**Search over biaxial strain in the (0001) plane for a target density in Ta5V2SiC6 (R3m)**

The aim here is to find the biaxial strain in the (0001) plane at which the density of Ta5V2SiC6 (R3m) reaches 11.380 g/cm³ within 0.020 g/cm³, using r2SCAN calculations in the unnamed code. Runs are available at 0, +1, +2 and +3 % and at no other settings, which means the setting in question can only be one of these.

A first calculation at 0 % yields 11.512 g/cm³. It is known that stretching a crystal usually lowers its density. With the current value too high, this pointed the search toward +2 %, and the run there gave 11.235 g/cm³.

Drawing a straight line through the two most recent points puts the target at roughly +1.0 %, and the run at +1 %, the nearest available setting, yields 11.369 g/cm³. This satisfies the tolerance, and the search is complete.

The following table gathers these runs, ordered as they were performed.

| strain (%) | density (g/cm³) |
|---|---|
| 0 | 11.512 |
| 2 | 11.235 |
| 1 | 11.369 |